### Picking a crystal by its density of states near the Fermi level from films that contain tungsten

Here we have 13 films that contain tungsten, and we look for one with a density of states near the Fermi level of 0.30 states/eV per atom, within 0.03 states/eV per atom. The density of states near the Fermi level is calculated for one candidate at a time with PBE in Quantum ESPRESSO 7.5.

Each candidate's mean nearest-neighbour distance is known from earlier calculations, as shown in this table:

| candidate | crystal structure | film | mean nearest-neighbour distance (Å) |
|---|---|---|---|
| W6Mo(11-20) | R-3 | 11.9 Å | 2.648 |
| WO2(001) | rutile | 4.1 Å | 1.962 |
| WMoC2(10-10) | P-3m1 | 10.1 Å | 2.154 |
| FeW3(111) | – | 7 Å, Fe at the surface | 2.552 |
| WPb2(0001) | P6_222 | 10.1 Å | 2.892 |
| Zr2WN3(10-10) | – | 8 Å, W at the surface | 2.186 |
| NbW2(100) | Fmmm | 8.0 Å | 2.611 |
| TaW2Mo2(110) | I4/mmm | 4.5 Å | 2.578 |
| Ta4WC5(100) | I4/m | 14.1 Å | 2.130 |
| ZrTiW2C4(010) | C2/m | 7.8 Å | 2.099 |
| WC(11-20) | WC type | 10.2 Å | 2.149 |
| WP2(100) | C2/m | 7.4 Å | 2.435 |
| NbW(100) | Cmmm | 11.3 Å | 2.724 |

Here is a helpful pattern from earlier results: among films that contain tungsten, the mean nearest-neighbour distance and the density of states near the Fermi level mostly rise together. So we let the mean nearest-neighbour distance guide our choice. Our first candidate, WMoC2(10-10), gives 0.38 states/eV per atom. To bring the value down, we go to a crystal with a smaller mean nearest-neighbour distance: ZrTiW2C4(010), at 2.099 Å. This gives 0.50 states/eV per atom. The value for ZrTiW2C4(010) went the wrong way, even though its mean nearest-neighbour distance suggested otherwise. So the mean nearest-neighbour distance is not all that counts, and we continue. We are above the target, which points to a smaller mean nearest-neighbour distance. The next candidate is WO2(001), with a mean nearest-neighbour distance of 1.962 Å, and it gives 0.29 states/eV per atom. This crystal meets the target of 0.30 states/eV per atom, so no more candidates need to be checked. In total the search took three runs.